**The share of O replaced by S at which ZnO (zinc blende) reaches a target transverse speed of sound**

We want to find the share of O replaced by S at which the transverse speed of sound of ZnO (zinc blende) reaches 2.815 km/s, within 0.008 km/s. To answer this, we run calculations with PBE in VASP. The calculations are possible at 0, 25, 50, 75 and 100 % and at no other setting.

We begin with a run at 0 %, which gives 2.733 km/s. I start at one end of the range, and the result falls short. This leaves settings on one side only. With 50 %, the value becomes 2.761 km/s.

The last change helps but falls short, so the next run goes further, to 75 %. It yields 2.813 km/s. The search stops here, with three runs in total, because this value matches 2.815 km/s closely enough.

To keep track of the steps, the table below sets out every run in the order in which it happens.

```
share replaced (%)  transverse speed of sound (km/s)
0                                              2.733
50                                             2.761
75                                             2.813
```